A search was made for the pressure that brought the density of states near the Fermi level of LaZn2 (Imma) to 0.69 states/eV per atom, within 0.02 states/eV per atom, using calculations with r2SCAN in VASP 6.6.1. No settings other than 0, 2, 4 and 6 GPa could be used for the runs.

At 0 GPa, the initial calculation yielded 0.80 states/eV per atom. Because the opening run sat at an extreme of the range and its result exceeded the target, the search continued from the one side left open. Setting 4 GPa was tried next and yielded 0.64 states/eV per atom. The last two results, joined by a straight line, pointed to roughly 2.8 GPa. Since 2 GPa was the nearest available setting, the run was made there, giving 0.72 states/eV per atom. The target of 0.69 states/eV per atom lay between the results for the neighbouring settings 2 GPa and 4 GPa, but neither came within the tolerance. The closer of the two was 2 GPa, with 0.72 states/eV per atom. A straight-line interpolation between the two results placed the target at about 2.8 GPa.